# Locating a target electron affinity among films with (11-20) faces that contain tellurium

An electron affinity of 3.388 eV, within 0.030 eV, is sought among 11 films with (11-20) faces that contain tellurium, calculating the candidates one by one with HSE06@PBE in GPAW. All structures used here had previously been relaxed with PBEsol. The band gap of each candidate, known from earlier calculations, is listed below.

| candidate | crystal structure | film | band gap (eV) |
|---|---|---|---|
| MgZnHgTe3(11-20) | P3m1 | 6.7 Å | 2.3 |
| Pb2TeS(11-20) | P3m1 | 8.6 Å | 1.0 |
| MgTe(11-20) | wurtzite | 11.4 Å | 3.4 |
| CdTe(11-20) | wurtzite | 11.5 Å | 2.2 |
| Zn2Cd2Te3Se(11-20) | – | 9 Å, Se at the surface | 2.2 |
| SnPbTe2(11-20) | R-3m | 9.0 Å | 1.0 |
| AlInTeC(11-20) | R3m | 7.7 Å | 1.6 |
| GeTe(11-20) | R3m | 16.6 Å | 0.9 |
| CaPbTe2(11-20) | – | 9 Å, Te at the surface | 2.0 |
| MgZn2Te3(11-20) | P3m1 | 6.5 Å | 2.5 |
| Mg3Te2S(11-20) | P3m1 | 10.9 Å | 3.1 |

Earlier results for films with (11-20) faces that contain tellurium show that those with a larger band gap mostly have a smaller electron affinity. The choice of candidate follows this rule. The calculation for AlInTeC(11-20), taken first, yields 3.689 eV. Since the result lies above the target, the next candidate should have a larger band gap. The choice is MgZnHgTe3(11-20) (2.3 eV), giving 3.444 eV. The last two results, joined by a straight line, point to a band gap of about 2.5 eV. Of the remaining crystals, MgZn2Te3(11-20), with 2.5 eV, is closest and gives 3.382 eV. This crystal is therefore the one sought, found after three runs.